This entry searches 8 crystals that contain barium for one with a refractive index of 2.199, within 0.020. Each candidate is calculated in turn with PBEsol in the unnamed plane-wave code. For each candidate, the band gap is known from earlier calculations:

\begin{tabular}{lrr}
\hline
candidate & structure & band gap (eV) \\
\hline
Ba4I2BrClF4 & I4mm & 4.3 \\
BaSrZr2O6 & I-42m & 3.5 \\
BaSrTe2 & P4/mmm & 1.5 \\
Ba3SrNb2O9 & P-3m1 & 3.1 \\
Ba2CdSe2F2 & P-4m2 & 1.9 \\
Ba2TaBiO6 & C2/m & 2.4 \\
Ba2SrCaO8 & Immm & 2.5 \\
Ba4Ta2O9 & P6\_3/m & 4.1 \\
\hline
\end{tabular}

Among crystals that contain barium, a larger band gap has mostly gone with a lower refractive index in earlier results. That is a useful guide for picking the next candidate.

Starting with Ba4Ta2O9, the calculation gives 1.986.

That is too low, so the next candidate has a smaller band gap: BaSrZr2O6, with 3.5 eV. It gives 2.195.

So this is the crystal in question, and the search stops after two runs.